Using PET-OMAD-S in UPET 0.3.1, we search for the strain along [010] under uniaxial stress at which the transverse strain of ScHfGa2Mo2 (Amm2) comes to -0.57 %, allowing a deviation of 0.08 %. Our calculations admit no settings other than -3, -1.5, +1.5 and +3 %.

We start the search at +1.5 %, which gives -0.41 %.

The value so far is too high. Since a crystal that is stretched in one direction usually shrinks across it, the next run moves to +3 %, which gives -0.82 %.

No available setting meets the target of -0.57 %. It lies between the results for the neighbouring settings +1.5 % and +3 %, but both miss the tolerance. The search reports +1.5 % as the closest, with -0.41 %, and a linear interpolation places the target at about +2.1 %.